# Adjusting the biaxial strain in the (0001) plane to set the volume per atom of Zn3CdSeS3 (R3m)

We sought the biaxial strain in the (0001) plane at which Zn3CdSeS3 (R3m) had a volume per atom of 21.54 Å³, within 0.04 Å³, and answered the question with PBEsol in Quantum ESPRESSO. Calculations could be performed at 0, +1, +2 and +3 %, and at these settings alone.

Starting at 0 %, the calculation gave 21.27 Å³. The current result was too low. As stretching a crystal usually gives it more volume, the setting was moved to +1 %, where the value came out at 21.54 Å³. With this value inside the tolerance, the search was complete after two runs.